In this example we have 13 point defects in crystals that contain bismuth and want to find one whose maximum gap near the Fermi level is 0.376 eV, within 0.090 eV. The maximum gap near the Fermi level is calculated for one candidate at a time, using PBEsol in VASP. The distance to the site's neighbours of each candidate is already known from earlier calculations, and the table below lists it.

\begin{tabular}{lrrr}
\hline
candidate & crystal structure & defect & mean distance to neighbours (Å) \\
\hline
NaBiTe2 & R3m & 25\% Mg & 2.7951 \\
BiSbO4 & Cmmm & Cl-doped, cell of 24 atoms & 2.5212 \\
LiPb2BiO6 & R3 & Hf-doped, cell of 30 atoms & 2.0855 \\
K3BiO3 & P2\_13 & Cd-doped, cell of 28 atoms & 2.0812 \\
Li6BiSb & R-3m & Mg-doped, −0.5\% biaxial strain in the (0001) plane, cell of 32 atoms & 3.0697 \\
CaMg2Bi2 & P-3m1 & Li-doped, cell of 30 atoms & 2.9060 \\
BiBrO & – & Pb-doped, sheet, cell of 24 atoms & 2.3850 \\
BiVO4 & I4\_1/a & Pb-doped, cell of 24 atoms & 2.4659 \\
SrBi2O6 & P-31m & Cl-doped, cell of 27 atoms & 2.7028 \\
Na3BiO4 & P2/c & Li-doped, cell of 32 atoms & 2.3603 \\
BiSbTe2S & – & 25\% P, sheet & 2.6664 \\
ScBiO3 & R3c & Zr-doped, cell of 30 atoms & 2.1050 \\
NaBiSeS & R3m & Sr-doped, cell of 28 atoms & 2.9999 \\
\hline
\end{tabular}

For point defects in crystals that contain bismuth, earlier results suggest that a larger distance to the site's neighbours usually goes together with a smaller maximum gap near the Fermi level. This gives us a useful hint about which candidate to try next. To get started, we calculate Hf-doped LiPb2BiO6 and obtain 1.006 eV. This is too high, so we next try a crystal with a larger distance to the site's neighbours: Li-doped Na3BiO4, whose distance to the site's neighbours is 2.3603 Å. It gives 2.272 eV. The rule of thumb did not work for Li-doped Na3BiO4, whose result lies further from the target. The distance to the site's neighbours is evidently not the whole story, and we keep searching. To bring the value down toward the target, we pick a crystal with a larger distance to the site's neighbours, namely Mg-doped Li6BiSb with 3.0697 Å. It yields 0.383 eV. That is close enough to 0.376 eV, which makes this crystal the one we wanted. We needed three runs to find it.